### Which pressure gives HfTiO4 (I-4m2) the right density

At which pressure does HfTiO4 (I-4m2) reach a density of 7.112 g/cm³, within 0.030 g/cm³? We answer that by running LDA calculations in Quantum ESPRESSO. We can only run it at 0, 5, 10 and 20 GPa, so those are the settings to pick from.

At 0 GPa, the result is 6.518 g/cm³. So far the result is too low. The physics helps here: pressure raises the density. Following that, we pick 5 GPa, which comes out at 6.679 g/cm³. If you draw a straight line through the last two points, it reaches the target near 18.4 GPa. So we go to 20 GPa, the closest available, and get 7.132 g/cm³. So we're within the tolerance, and that ends the search.